This section determines which biaxial strain in the (110) plane brings the minimum direct gap of Li2O (antifluorite) to 5.92 eV within 0.04 eV, using r2SCAN in VASP. Calculations are available only at 0, +1.2, +2.4 and +3.6 %.

A first calculation at +2.4 % yields 6.03 eV. A value above the target after one run leaves the direction open, so the next run is placed at +3.6 %. The result is 5.82 eV. The search ends without a suitable setting. The target 5.92 eV lies between the results for the neighbouring settings +2.4 % and +3.6 %, but neither falls within the tolerance. The closest is +3.6 %, with 5.82 eV, and a straight line between the two results reaches the target at about +3.0 %.